Searching among crystals that contain niobium for a chosen maximum zone-centre phonon frequency without LO shift

This search runs through 10 crystals that contain niobium, one calculation at a time, until one has a maximum zone-centre phonon frequency without LO shift of 679.6 cm⁻¹, within 20.0 cm⁻¹. All calculations use PET-MAD-S 1.6 in UPET 0.3.1. Earlier calculations already provide the mean nearest-neighbour distance of each candidate, as listed below.

```
candidate,structure,mean nearest-neighbour distance (Å)
NbRu2,cubic Laves,2.6815
TiNbMo2,Heusler,2.7778
Ti2TaNbRu4,Pmmm,2.6949
Hf2Nb3SiCN3,Imm2,2.2343
TiNbMo2Si4,Pmm2,2.6019
NbMo2Si6,C2/m,2.6099
Nb2WCN2,P3m1,2.2002
TaNb6C7,R-3m,2.2426
NbW2Ge6,C222,2.6419
Nb8Au,I4/mmm,2.8526
```

In earlier results for crystals that contain niobium, the mean nearest-neighbour distance and the maximum zone-centre phonon frequency without LO shift have mostly moved in opposite directions, so that a larger mean nearest-neighbour distance meant a lower maximum zone-centre phonon frequency without LO shift. The search follows this trend.

First in line is Nb8Au, with a result of 220.3 cm⁻¹. This is too low, so the next candidate should have a smaller mean nearest-neighbour distance: Nb2WCN2, with 2.2002 Å. It gives 687.3 cm⁻¹. That result lies within the tolerance, which makes this crystal the one being sought. The search ends after two runs.